**Screening crystals that contain hafnium for a required effective hole mass**

Target: an effective hole mass of 0.729 mₑ, within 0.100 mₑ. Candidates: 9 crystals that contain hafnium. Method: AM05 in VASP, one crystal per run. From earlier calculations, the band gap of each candidate is already known:

| candidate | structure | band gap (eV) |
|---|---|---|
| HfSnO4 | Pmma | 2.9 |
| HfTiPb2O6 | Amm2 | 2.2 |
| HfNiSi | half-Heusler | 0.7 |
| HfSiO4 | I4_1/amd | 5.4 |
| HfPdGe | half-Heusler | 0.6 |
| HfTiO4 | Pmc2_1 | 2.7 |
| HfPbSO2 | P4/mmm | 1.4 |
| HfSnC2 | P-4m2 | 0.5 |
| ZrHfTi2O8 | Cmm2 | 2.3 |

Among crystals that contain hafnium, a larger band gap has mostly gone with a larger effective hole mass in earlier results, and this guides which candidate to try next. First up is HfSnC2, with a calculated effective hole mass of 0.559 mₑ. That is below the target, so the next candidate should have a larger band gap: HfNiSi, whose band gap is 0.7 eV. It gives 0.715 mₑ. That result is within the tolerance, so this crystal is the one sought.